Matching a target longitudinal speed of sound within crystals that contain phosphorus

Goal: among 11 crystals that contain phosphorus, find one whose longitudinal speed of sound is 5.5 km/s, allowing 0.3 km/s either way. We run GFN1-xTB in tblite for one candidate at a time. Here is the mean nearest-neighbour distance of each candidate, taken from earlier calculations.

```json
[
  {"candidate": "B4As3P", "structure": "P-43m", "mean nearest-neighbour distance (Å)": 2.02},
  {"candidate": "Al3Ga2As4P", "structure": "Imm2", "mean nearest-neighbour distance (Å)": 2.42},
  {"candidate": "Al2Ga2AsP3", "structure": "Fmm2", "mean nearest-neighbour distance (Å)": 2.40},
  {"candidate": "Al3Ga2InAs4P2", "structure": "P1", "mean nearest-neighbour distance (Å)": 2.41},
  {"candidate": "Ga3SbAs2P2", "structure": "Cm", "mean nearest-neighbour distance (Å)": 2.46},
  {"candidate": "B2PN", "structure": "P-4m2", "mean nearest-neighbour distance (Å)": 1.75},
  {"candidate": "BP", "structure": "zinc blende", "mean nearest-neighbour distance (Å)": 1.98},
  {"candidate": "Al5AsP4", "structure": "I-4m2", "mean nearest-neighbour distance (Å)": 2.40},
  {"candidate": "Al2Ga4As3P3", "structure": "Pm", "mean nearest-neighbour distance (Å)": 2.42},
  {"candidate": "Al2AsP", "structure": "Pmn2_1", "mean nearest-neighbour distance (Å)": 2.38},
  {"candidate": "Al2Ga3As4P", "structure": "R3m", "mean nearest-neighbour distance (Å)": 2.43}
]
```

The choice is guided by a trend seen in earlier results for crystals that contain phosphorus: the ones with a larger mean nearest-neighbour distance mostly have a lower longitudinal speed of sound.

We start with Al2AsP, which gives 6.0 km/s.

The result is above the target, so we move to a larger mean nearest-neighbour distance and try Al3Ga2As4P, at 2.42 Å. It gives 5.1 km/s.

Too low, so the next candidate should have a smaller mean nearest-neighbour distance. We take Al2Ga2AsP3 (2.40 Å) and get 5.6 km/s.

This crystal meets the target of 5.5 km/s within the tolerance, and the search ends.